Using UPET with PET-OMat-S, we look for the biaxial strain in the (001) plane at which the volume per atom of MgNb3 (Pm-3n) comes to 18.79 Å³, to within 0.02 Å³. Runs are possible only at -1, 0, +1 and +2 %.

At 0 %, the first run gives 18.70 Å³. It is known that stretching a crystal usually gives it more volume. With the current value too low, that points to +2 %, and the run there gives 18.95 Å³. Drawing a straight line through the last two points puts the target near +0.7 %, so +1 % comes next and gives 18.79 Å³. The target of 18.79 Å³ is met within the tolerance, and the search is complete after three runs.